For SnS2 (single layer), I searched for the biaxial strain in its plane that brings the band gap to 2.962 eV ± 0.010 eV. All runs used GLLB-SC in GPAW. All structures used here had first been relaxed with r2SCAN. In this setup, runs are possible only at -2.4, -1.2, 0, +1.2 and +2.4 %.

I started at 0 % and obtained 2.910 eV.

With the value too low and only one run done, I chose +1.2 % as a probe. It gave 2.962 eV. The result lies within the tolerance of the target, so no further runs are needed.